### Adjusting the share of Zr replaced by Hf until Zr2SiC (Pmc2_1) has the required formation energy

I looked for the share of Zr replaced by Hf at which the formation energy of Zr2SiC (Pmc2_1) hits -0.4376 eV/atom (tolerance 0.0040 eV/atom), using r2SCAN in VASP. Runs are only available at 0, 25, 50, 75 and 100 %.

I started at 75 % and got -0.4552 eV/atom.

That falls short, and the direction isn't clear from one run. At 25 % I get -0.4968 eV/atom.

A linear estimate from the last two runs points to about 96 %, so I ran the nearest setting, 100 %: -0.4350 eV/atom.

That meets the target of -0.4376 eV/atom within the tolerance, so no further runs are needed.